The question addressed here is what pressure gives Zr (hcp) a mean nearest-neighbour distance of 3.1237 Å, allowing a deviation of 0.0020 Å. It is answered by calculations with PBEsol in Quantum ESPRESSO 7.5. Calculations are available only at 0, 1.5, 3 and 4.5 GPa.

A first calculation at 0 GPa gives a value of 3.1503 Å. So far the value is too high. It is known that pressure usually brings the atoms closer together. The search therefore continues with 3 GPa, and the result is 3.1239 Å. The result is within the tolerance, so no further runs are needed. The search required two runs in total.